PBEsol calculations in the unnamed plane-wave code are run one candidate at a time to find which of 10 crystals that contain strontium has a maximum zone-centre phonon frequency without LO shift of 258.6 cm⁻¹, within 30.0 cm⁻¹. Earlier calculations give the volume per atom for each candidate, as listed below.

```
candidate   structure  volume per atom (Å³)
Sr2CdPt           R3m                34.765
SrSi2          P6/mmm                22.039
SrPt2Si        P6_222                19.861
Sr2HfSnO6        I4/m                13.354
BaSrZrSnO6     P4_2/m                13.901
BaSrPCl        P4/mmm                30.279
SrCdSnH2         P3m1                18.400
Sr2TaAlO6       Fm-3m                11.724
SrSc2NbO6         R32                12.512
Ba3SrTe4        Pm-3m                40.510
```

For crystals that contain strontium, earlier results indicate that the maximum zone-centre phonon frequency without LO shift is mostly lower where the volume per atom is larger, which informs the choice of candidate. For the first candidate, SrSc2NbO6, the result is 732.8 cm⁻¹. Too high. Next comes SrSi2, whose volume per atom is larger at 22.039 Å³, and it gives 417.0 cm⁻¹. Since the result is too high, BaSrPCl is chosen for its larger volume per atom (30.279 Å³). It gives 193.3 cm⁻¹. The search ends without a match. Based on the results so far and the rule guiding the search, the wanted crystal should have a volume per atom between 22.039 Å³ and 30.279 Å³, but none of the untried candidates falls in that range. The closest result was that of BaSrPCl, at 193.3 cm⁻¹.